This part of the report searches for the biaxial strain in the (001) plane that gives ScAlGaInO6 (Cm) a band gap of 5.208 eV, within 0.020 eV, based on calculations with PBE0 in VASP. These calculations start from crystal structures which had been relaxed with PBEsol beforehand. Only the settings -1.2, 0, +1.2 and +2.4 % were available for the runs.

A first run was made at 0 % and gave 5.361 eV. As the value so far is too high and one run gives no direction, a second calculation at +2.4 % was carried out, with the result 4.981 eV.

According to a straight line through the last two points, the target lies at about +1.0 %. The nearest setting that can be used is +1.2 %, which gives 5.206 eV. This meets the target of 5.208 eV within the tolerance, which brought the search to an end.